The question addressed is at which strain along [110] under uniaxial stress the volume per atom of BeSe (zinc blende) comes to 17.230 Å³, within 0.020 Å³. It is answered with SCAN calculations in VASP 6.6.1. Runs are possible only at the following settings: -2.4, -1.2, 0, +1.2 and +2.4 %.

The first run, at 0 %, gives 17.117 Å³. The value obtained so far is too low. Since stretching a crystal usually gives it more volume, +1.2 % was run next, and 17.237 Å³ was obtained. The target of 17.230 Å³ is thereby met within the tolerance. No further runs are needed.